At what biaxial strain in the (001) plane does the maximum atomic spin moment of MnGa4 (Im-3m) reach 1.002 μB, to within 0.007 μB? In this example we answer that question with PBEsol calculations in GPAW 26.7.0. Each calculation has to use one of the settings listed here: 0, +1.2, +2.4 and +3.6 %.

A first run at +2.4 % returns 1.091 μB. That is too high, and a single run cannot tell us which way to go, so we make a second run at 0 %. It gives 0.999 μB. This is near enough to 1.002 μB, so we stop after two runs. Interpolating between the runs we have made, exactly 1.002 μB corresponds to about +0.08 %.